To find the strain along [110] under uniaxial stress that gives BaSn3Pb2O9 (P4/mmm) a minimum direct gap of 1.268 eV within 0.020 eV, I ran a series of PBEsol calculations with VASP. Only a fixed set of settings could be run, namely 0, +1.5, +3 and +4.5 %.

The first run, at 0 %, gave 1.604 eV. Since the first result, taken at the outermost setting, was too high, only one direction was left to explore. The next run used +1.5 % and returned 1.494 eV. According to a linear estimate, the target lies at about +4.6 %. The run at +4.5 %, as close to this as the settings allow, gave 1.257 eV. With this value inside the tolerance, I ended the search, having made three runs.